PBEsol calculations in VASP 6.6.1 are used to identify, among 11 crystals of space group R-3m that contain sulfur, a crystal whose longitudinal speed of sound equals 5.4 km/s within 0.1 km/s. One candidate is calculated at a time.

The mean atomic mass of each candidate, known beforehand, is listed below.

| candidate | mean atomic mass (u) |
|---|---|
| Ga2TeS | 74.8 |
| NaLaS2 | 56.5 |
| Ge2SeS | 64.1 |
| AuIrS2 | 113.3 |
| LiGaS2 | 35.2 |
| CdPb3S4 | 107.8 |
| RbLaS2 | 72.1 |
| Sn2SeS | 87.1 |
| Ni2SeS | 57.1 |
| LiYS2 | 40.0 |
| Pb2SeS | 131.4 |

Candidates are selected on the basis that, for crystals of space group R-3m that contain sulfur, earlier results mostly link a higher mean atomic mass with a lower longitudinal speed of sound.

Calculation of the first candidate, NaLaS2, gives 4.4 km/s. As the result is too low, LiGaS2 is calculated next, its mean atomic mass of 35.2 u being lower. It yields 5.7 km/s. The target is estimated at a mean atomic mass of about 40.1 u by a straight line through the last two points, and LiYS2, with 40.0 u, is the closest remaining choice. It gives 5.3 km/s. With this value, the target of 5.4 km/s is reached, and this crystal was taken as the answer after three runs.